**Finding the biaxial strain in the (0001) plane that gives SrMg2N2 (P-3m1) a chosen Young's modulus**

We asked at which biaxial strain in the (0001) plane the Young's modulus of SrMg2N2 (P-3m1) reaches 172.9 GPa, to within 0.7 GPa, and answered this with PBEsol calculations in Quantum ESPRESSO. The setting can take only the values -0.8, 0, +0.8 and +1.6 %, and no other values were available for the calculations.

The search begins at 0 %, with a result of 178.1 GPa. This is too high, and a single run does not show in which direction to move, so a second run was made at −0.8 %. It gives 182.5 GPa. Fitting a straight line to the last two points gives an estimate of about +0.95 %. The next run is at the nearest available setting, +0.8 %, and gives 173.3 GPa. That result lies within the tolerance, so the search stops after three runs.